The work function of films that contain sulfur: a targeted search

Among 11 films that contain sulfur, we seek one whose work function equals 4.65 eV within 0.09 eV. The work function is computed with PBEsol in Quantum ESPRESSO, for a single candidate per run.

Previous calculations provide the mean nearest-neighbour distance of all candidates, and we summarise them in the table that follows.

```
candidate       crystal structure                     film  mean nearest-neighbour distance (Å)
NiS(11-20)              NiAs type                    5.1 Å                                 2.21
PdSeS(010)                 P2_1/c                    8.5 Å                                 2.26
ZrTiS2(110)                  P4mm                    4.9 Å                                 2.47
OsSbS(001)                 P2_1/c                    8.7 Å                                 2.37
VS2(100)                   rutile                   14.2 Å                                 2.24
VBS4(100)                     I-4                   12.6 Å                                 1.94
Mo3S2O4(111)                    –    8 Å, S at the surface                                 2.16
TiVS2(010)                      –  12 Å, Ti at the surface                                 2.32
Zr2CS(11-20)             P6_3/mmc                    6.8 Å                                 2.31
NiCuSe2S2(110)               P2/m                    8.7 Å                                 2.27
NbVS4(010)                   Cmmm                    4.1 Å                                 2.32
```

Previous results for films that contain sulfur suggest a rule we can use here: a larger mean nearest-neighbour distance mostly comes with a smaller work function. We pick candidates accordingly.

1. The first candidate is VS2(100). Its work function comes out as 5.77 eV.
2. Too high. The next candidate should have a larger mean nearest-neighbour distance, so we take ZrTiS2(110), whose mean nearest-neighbour distance is 2.47 Å. Result: 3.44 eV.
3. A straight line through the two latest points gives a mean nearest-neighbour distance of about 2.35 Å. The nearest candidate left is OsSbS(001) (2.37 Å), which gives 4.62 eV.

That meets the target of 4.65 eV, so the search stops with this crystal.